Calculations with PBEsol in VASP 6.6.1 were used to find at which biaxial strain in the (110) plane the volume per atom of ZrTiN2 (P4/mmm) came to 10.896 Å³, within 0.020 Å³. The runs were restricted to the following settings: -1, -0.5, 0, +0.5 and +1 %.

A first calculation at 0 % yielded 10.707 Å³. +0.5 % was tried next and gave 10.795 Å³. It had been chosen because the value was too low and because stretching a crystal usually gives it more volume. A straight line through the last two runs reached the target at about +1.07 %. The nearest available setting, +1 %, gave 10.883 Å³. This was within the tolerance, and the search ended.